The question is simple to state: what pressure gives In2Cu (CdI2 type) a lattice parameter a of 3.2569 Å, to within 0.0050 Å? Calculations with PET-MAD-S 1.6 in UPET 0.3.1 provide the answer. I can only run the calculation at the following settings: 0, 1, 2 and 4 GPa.

I start with a run at 0 GPa and obtain 3.3566 Å. My result is too high at this point. Since pressure usually shortens the lattice parameters, the next setting should be 2 GPa. It gives 3.3042 Å. Fitting a straight line through the two latest runs, I estimate 3.8 GPa. At 4 GPa, the closest setting available, the value is 3.2600 Å. This is within the tolerance, so the search ends here.